### The shear strain between [0001] and [1-100] required for a chosen Fermi velocity in WN (WC type)

In this exercise, the shear strain between [0001] and [1-100] is varied until the Fermi velocity of WN (WC type) equals 6.5 ×10⁵ m/s within 0.1 ×10⁵ m/s. The values are calculated with WC using FLEUR MaX-R8.1. The structures on which these results rest had been relaxed with r2SCAN beforehand. The admissible settings for a run are 0, +2.25, +4.5 and +6.75 %. No other values can be treated.

A first calculation at +4.5 % gives a value of 6.8 ×10⁵ m/s.

This value is too high. One run alone cannot show which way to go, so we next calculate at +6.75 %, with the result 6.5 ×10⁵ m/s. This value is close enough to 6.5 ×10⁵ m/s, and the search is complete after two runs.